This entry records a search among 11 crystals of four elements for one with a minimum direct gap of 2.078 eV, to within 0.070 eV. Candidates are calculated one after another using r2SCAN+D3(BJ) in VASP. For each candidate, the volume per atom is available from earlier work and is summarised here.

```
candidate    structure  volume per atom (Å³)
Al2Ga6TeSe7       P3m1                25.276
Hf2Sn2SeS7        P3m1                22.991
TiSnSeS3          P3m1                21.900
InB3As2N2         Imm2                15.735
BiSbTe2Se           Pm                32.090
AlBPN              R3m                11.337
MgZn2CdO4         Amm2                13.345
CuSbP2Se6           C2                24.419
ZrSnSe3S          P3m1                25.216
TiAs2O6F2        P-3m1                13.693
Ag2HgSiTe4       I-42m                30.959
```

In earlier work on crystals of four elements, crystals with a larger volume per atom have mostly shown a smaller minimum direct gap. The next candidate is chosen with this in mind. The first calculation, for InB3As2N2, yielded 1.244 eV. The result falls short of the target. The next candidate is therefore AlBPN, whose volume per atom is smaller at 11.337 Å³. Its result was 2.108 eV. The result matches the target of 2.078 eV, so this is the crystal that was looked for. The search took two runs.